Using r2SCAN in GPAW 26.7.0, I searched for the biaxial strain in its plane at which the calculated mean nearest-neighbour distance of In4Se3S (single layer) equals 2.626 Å to within 0.001 Å. Calculations can be carried out only at the following settings: 0, +0.8, +1.6 and +2.4 %.

The initial calculation at 0 % resulted in 2.603 Å.

Given that stretching a crystal usually moves its atoms apart, and that the value so far was too low, the appropriate next setting was +0.8 %. At this setting I found 2.610 Å.

From a linear estimate through the last two points, the target should lie at roughly +2.63 %. I chose +2.4 % as the nearest available setting, which gave 2.626 Å.

The result agrees with the target within the tolerance, and the search was complete after three runs.